Which of the films that contain oxygen has the required electron affinity

This search goes through 12 films that contain oxygen one at a time, calculating the electron affinity with PBE in SIESTA 5.4.2, until one reaches 4.16 eV within 0.20 eV. Relaxation of the structures had been done with r2SCAN ahead of these runs. The table gives the band gap of each candidate, taken from earlier calculations.

| candidate | crystal structure | film | band gap (eV) |
|---|---|---|---|
| MoPbO4(001) | I4_1/a | 12.0 Å | 2.62 |
| MgSb2O6(100) | P4_2/mnm | 9.5 Å | 1.73 |
| HfSiO4(010) | Cmmm | 9.8 Å | 1.09 |
| ZrHfO4(001) | P-42_1m | 19.3 Å | 3.43 |
| Ba2TaBiO6(010) | C2/m | 6.1 Å | 3.10 |
| Ca2PbO4(010) | Pbam | 4.9 Å | 1.84 |
| ZrTiO4(001) | P2_1 | 5.1 Å | 2.63 |
| MgZn3Cd2O6(10-10) | P31m | 5.1 Å | 1.50 |
| BaZrO3(100) | I4/mcm | 9.0 Å | 3.61 |
| LaScAl2O6(100) | Imm2 | 8.0 Å | 3.06 |
| HfSnO4(010) | P2_1/c | 9.6 Å | 2.45 |
| ScAlO3(11-20) | R3c | 5.1 Å | 3.57 |

For films that contain oxygen, earlier results show that a larger band gap mostly goes with a smaller electron affinity. The choice of candidate follows this.

Starting with BaZrO3(100), we obtain 1.95 eV. Since the value falls short, we chose HfSnO4(010), with a smaller band gap of 2.45 eV, and obtained 5.19 eV. A linear estimate from the last two points suggests a band gap near 2.82 eV. The closest remaining candidate is ZrTiO4(001), at 2.63 eV, giving 1.63 eV. A straight line through the last two results puts the target at a band gap of about 2.50 eV. Of those left, MoPbO4(001) comes nearest (2.62 eV), and it gives 4.18 eV. This meets the target of 4.16 eV, so it is the crystal in question.